Among 9 films with (001) faces that contain carbon, the task is to find one with a density of states near the Fermi level of 0.31 states/eV per atom, within 0.01 states/eV per atom. The density of states near the Fermi level is calculated with r2SCAN in VASP, one candidate at a time.

The table below lists the mean nearest-neighbour distance of every candidate, taken from earlier calculations.

| candidate | crystal structure | film | mean nearest-neighbour distance (Å) |
|---|---|---|---|
| Hf2NbC3(001) | I4/mmm | 13.6 Å | 2.22 |
| Ti3CN2(001) | I4/mmm | 19.1 Å | 2.10 |
| ZrC(001) | rock salt | 11.7 Å | 2.31 |
| ZrTa2C3(001) | I4/mmm | 20.3 Å | 2.21 |
| LaC2(001) | I4/mmm | 16.3 Å | 1.72 |
| NbC(001) | rock salt | 11.1 Å | 2.18 |
| GeC(001) | rock salt | 10.8 Å | 2.14 |
| TiTa2C3(001) | Immm | 18.7 Å | 2.17 |
| VC(001) | rock salt | 16.5 Å | 2.03 |

For films with (001) faces that contain carbon, earlier results indicate that the density of states near the Fermi level is mostly lower where the mean nearest-neighbour distance is larger. The choice of candidates follows this trend.

A first calculation for Ti3CN2(001) gives a density of states near the Fermi level of 0.34 states/eV per atom. Since the value is too high, the next choice is GeC(001), with a larger mean nearest-neighbour distance of 2.14 Å. The result is 0.30 states/eV per atom. The result lies within the tolerance, which makes this the crystal the search set out to find.